For Ba2AgSb (Heusler), we seek the biaxial strain in the (001) plane at which the volume per atom equals 33.91 Å³ within 0.10 Å³, using PBEsol calculations in VASP. For reference, the available settings are -1.5, 0, +1.5 and +3 %, and no others.

The search starts at 0 %, with a result of 34.57 Å³. A value that is too high calls for a change of setting, and stretching a crystal usually gives it more volume. The next choice is −1.5 %, with a result of 33.90 Å³. The value is now close enough to 33.91 Å³, and the search ends after two runs.